Candidates are taken from 11 crystals of four elements and calculated one by one with VASP at the LDA level, until one has a minimum direct gap within 0.1 eV of 0.8 eV. The table lists the mean nearest-neighbour distance of every candidate, taken from earlier calculations.

| candidate | mean nearest-neighbour distance (Å) |
|---|---|
| YAl4GaN6 (P3m1) | 1.9136 |
| KTi2BiO6 (Pmm2) | 1.9915 |
| Zn2Al3GaO8 (Cm) | 1.8868 |
| ZnCu2SiTe4 (I-42m) | 2.5252 |
| Sr2LuNbO6 (P4/mmm) | 2.1412 |
| Y6AlInN8 (C2/m) | 2.3093 |
| HfTiSn2O6 (Fm-3m) | 2.1150 |
| Zn4TeSe2S (Amm2) | 2.3807 |
| Sr2HfTiO6 (I4/m) | 2.0781 |
| CdPbTeSe (P3m1) | 2.7655 |
| RbKGe2O3 (R-3m) | 2.1424 |

In earlier results for crystals of four elements, mean nearest-neighbour distance and minimum direct gap mostly move in opposite directions: a larger mean nearest-neighbour distance means a smaller minimum direct gap. This informs which candidate is tried.

First calculated: Sr2HfTiO6, with a minimum direct gap of 2.8 eV.

The result exceeds the target. The next choice, ZnCu2SiTe4, has a larger mean nearest-neighbour distance of 2.5252 Å and gives 0.3 eV.

Linear estimate from the last two results: mean nearest-neighbour distance ≈ 2.4358 Å. Nearest remaining candidate: Zn4TeSe2S (2.3807 Å), result 0.6 eV.

A straight line through the last two results puts the target at a mean nearest-neighbour distance of about 2.2844 Å. Of the candidates left, Y6AlInN8 comes nearest, at 2.3093 Å, and it gives 0.8 eV.

Search complete: this crystal meets 0.8 eV.